**Which pressure gives Rb12IBr10Cl (C2/m) the lattice parameter b we want?**

At which pressure does the lattice parameter b of Rb12IBr10Cl (C2/m) reach 7.831 Å, within 0.020 Å? I answer this with r2SCAN calculations in VASP 6.6.1. Keep in mind that the calculations cover just 0, 1.5, 3 and 4.5 GPa. Values in between were not computed.

At 3 GPa, the first result is 7.939 Å. The value so far is too high. Since pressure usually shortens the lattice parameters, I know which side to search on, and I try 4.5 GPa next. It gives 7.825 Å.

Close enough: the search finishes here, after two runs in total. An interpolation between the runs gives about 4.42 GPa for exactly 7.831 Å.